At which biaxial strain in the (0001) plane does the density of Ga3In4As5P2 (R3m) reach 4.810 g/cm³, within 0.020 g/cm³? Calculations with MACE-MPA-0 in MACE can answer this. Runs were possible at a fixed set of settings only. These were -2.4, -1.2, 0, +1.2 and +2.4 %.

At +1.2 %, the calculation gives 4.880 g/cm³. The current value is too high. Here the physics helps, since stretching a crystal usually lowers its density. The next setting is therefore +2.4 %. It gives 4.798 g/cm³. The target is reached, and the search ends after two runs. The runs suggest, by interpolation, that 4.810 g/cm³ itself is reached at about +2.22 %.